### Finding the pressure that gives Al2Pt (antifluorite) the wanted lattice parameter a

At which pressure does the lattice parameter a of Al2Pt (antifluorite) reach 5.803 Å, within 0.003 Å? I ran LDA calculations in GPAW 26.7.0 to find out. For this check, the available settings are 0, 1.5, 3 and 4.5 GPa, so the answer has to come from one of those.

Starting point 3 GPa, result 5.821 Å.

Pressure usually shortens the lattice parameters. Given that the value is too high, 4.5 GPa is the sensible next setting, and it gives 5.803 Å. This one is inside the tolerance, and the search ends with two runs.